Our aim was to locate the pressure at which InCuO2 (P4mm) has a density of 7.906 g/cm³, allowing a deviation of 0.070 g/cm³, and we did this through a series of PET-OMat-S calculations in UPET. Our runs are restricted to 0, 4, 8, 12 and 16 GPa, which means any answer must come from among these points.

Our starting point was 0 GPa, where the calculation gave 6.495 g/cm³. Since pressure raises the density, and the value found so far was too low, the search shifted to 8 GPa, where the result was 7.511 g/cm³.

The last two runs, joined by a straight line, point to about 11.1 GPa. At 12 GPa, the nearest setting we could use, the calculation gave 7.766 g/cm³. A linear estimate from the latest two points places the target at roughly 14.2 GPa, and the run at the nearest setting, 16 GPa, returned 7.942 g/cm³. This lies within the tolerance, so the search ended here after four runs.

The table below lists all runs described so far, in the order in which they were made.

```
pressure (GPa),density (g/cm³)
0,6.495
8,7.511
12,7.766
16,7.942
```